For Ti7C3N4 (R3m), I searched for the biaxial strain in the (11-20) plane that gives a strain normal to the plane of -0.413 % within 0.090 %, using PBEsol in the unnamed plane-wave code. Only -1.5, -0.75, +0.75 and +1.5 % can be run, and nothing in between.

Starting at -1.5 % gives 0.902 %. The value so far is too high. Since a crystal that is stretched in a plane usually gets thinner across it, the next setting to try is +0.75 %, which gives -0.425 %. The target was -0.413 %, and this result is within the tolerance, which ends the search. If exactly -0.413 % is wanted, interpolating the runs gives roughly +0.730 %.